### The maximum zone-centre phonon frequency without LO shift of crystals that contain cadmium: a targeted search

Which of 9 crystals that contain cadmium has a maximum zone-centre phonon frequency without LO shift of 714.5 cm⁻¹, within 20.0 cm⁻¹? We answer this by calculating one candidate at a time with SevenNet-0 in SevenNet.

Earlier calculations already give the bulk modulus for every candidate. These values are collected in the following table.

\begin{tabular}{lrr}
\hline
candidate & structure & bulk modulus (GPa) \\
\hline
Mg5Cd3S8 & P-4 & 53.79 \\
ScCd & CsCl type & 63.61 \\
In4CdSb4S & R3m & 36.61 \\
MgZrCdGeO6 & R3 & 164.67 \\
Mg2Zn3Cd2O7 & R3m & 110.28 \\
Zn2CdSnO4 & Pm & 72.38 \\
In2Cd & antifluorite & 38.98 \\
Ba3CdSb2O9 & P-3m1 & 112.27 \\
Cd2AsI & P3m1 & 17.46 \\
\hline
\end{tabular}

Earlier results for crystals that contain cadmium show that those with a higher bulk modulus mostly have a higher maximum zone-centre phonon frequency without LO shift. This guides the choice of the next candidate.

1. Run 1: Cd2AsI, which gives 195.9 cm⁻¹.
2. Too low. The next candidate should have a higher bulk modulus, so we take Ba3CdSb2O9, whose bulk modulus is 112.27 GPa. Result: 708.2 cm⁻¹.

Hence this crystal is the one we set out to find, and the search ends.